Zn2TeSe (R3m): strain along [0001] under uniaxial stress required for a target mean nearest-neighbour distance

Calculations with CHGNet 0.3.0 in the chgnet package determine at which strain along [0001] under uniaxial stress the mean nearest-neighbour distance of Zn2TeSe (R3m) reaches 2.5382 Å within 0.0005 Å. The accessible settings are limited to -2, -1, 0, +1 and +2 %.

A first run at 0 % gives 2.5361 Å.

The value so far is too low. Since stretching a crystal usually moves its atoms apart, the next setting is +1 %, which gives 2.5381 Å.

This lies within tolerance, so the search stops after two runs.